Calculations with MACE-MPA-0 in MACE 0.3.16 determine the pressure that brings the lattice parameter c of Ru3Mo2 (P3m1) to 21.936 Å within 0.010 Å. Runs are possible only at 0, 4, 8 and 12 GPa.

Starting at 0 GPa, the result is 22.097 Å. Current value: too high. Because pressure usually shortens the lattice parameters, the search moves to 8 GPa and obtains 21.931 Å. That matches 21.936 Å within tolerance, and the search stops here, after two runs.